Tuning the in-plane stress of CsCaF3 (cubic perovskite) by biaxial strain in the (001) plane

We ask at which biaxial strain in the (001) plane the in-plane stress of CsCaF3 (cubic perovskite) reaches 1.59 GPa, within 0.30 GPa. LDA calculations in CP2K answer this. Calculations are available only at -2, -1, +1 and +2 %.

A first run at −2 % yields −3.33 GPa. So far the value is too low. The next setting is −1 %, chosen because more stretching needs more tensile stress. It gives −1.57 GPa.

Drawing a straight line through the last two results points to about +0.8 %. At the nearest setting, +1 %, the result is 1.39 GPa. The target is reached within the tolerance. In total, three runs were made.